Which of the crystals of three elements has the wanted effective electron mass: work so far

Which of the 11 crystals of three elements reaches an effective electron mass of 0.376 mₑ, within 0.010 mₑ? We answer this by calculating candidates one at a time with PBEsol in Quantum ESPRESSO. Previous calculations supply the band gap of each candidate. They are summarised in the following table.

```json
[
  {"candidate": "YGaN2 (P-4m2)", "band gap (eV)": 0.386},
  {"candidate": "ZrCdF6 (R-3m)", "band gap (eV)": 4.295},
  {"candidate": "Ga2CdO4 (Cc)", "band gap (eV)": 1.021},
  {"candidate": "Li8Se3S (Pm-3m)", "band gap (eV)": 2.809},
  {"candidate": "AlGa5As6 (P31m)", "band gap (eV)": 0.573},
  {"candidate": "Ag2PtF6 (P-3m1)", "band gap (eV)": 1.733},
  {"candidate": "Ba3Zr2O7 (I4/mmm)", "band gap (eV)": 3.145},
  {"candidate": "GaBiO3 (Cm)", "band gap (eV)": 2.011},
  {"candidate": "Y3AlO6 (Cm)", "band gap (eV)": 3.782},
  {"candidate": "GeSnO4 (F-43m)", "band gap (eV)": 1.992},
  {"candidate": "SiGe3O8 (Immm)", "band gap (eV)": 2.280}
]
```

Within crystals of three elements, earlier results link a larger band gap to a larger effective electron mass in most cases. This relation shapes the choice of candidates.

1. Our first calculation was for SiGe3O8. Its effective electron mass is 0.285 mₑ.
2. Too low. We therefore moved to a larger band gap and took Ba3Zr2O7, with 3.145 eV. It yields 0.519 mₑ.
3. A linear estimate from the two most recent results gives a band gap of about 2.616 eV. The nearest remaining crystal is Li8Se3S, with 2.809 eV, and it gives 0.370 mₑ.

Li8Se3S meets the target with 0.370 mₑ, after three runs.